Finding the biaxial strain in the (10-10) plane that gives Mg4ZnO5 (R-3m) a wanted band gap

The task: find the biaxial strain in the (10-10) plane at which Mg4ZnO5 (R-3m) has a band gap of 2.89 eV, to within 0.03 eV. Each run is a vdW-DF-cx calculation in SIESTA. The structures themselves were relaxed with PBE, not with the method used for the values. The choice is limited to -3, -1.5, 0, +1.5 and +3 %, the only settings at which runs can be made.

The first run, at 0 %, gives 3.33 eV.

The result lies above the target. A second run at +1.5 % shows which way to go: it gives 3.10 eV.

A linear estimate from the last two runs points to about +2.9 %, so we run at +3 %, the closest setting, and get 2.87 eV.

This is within the tolerance, so the search stops here.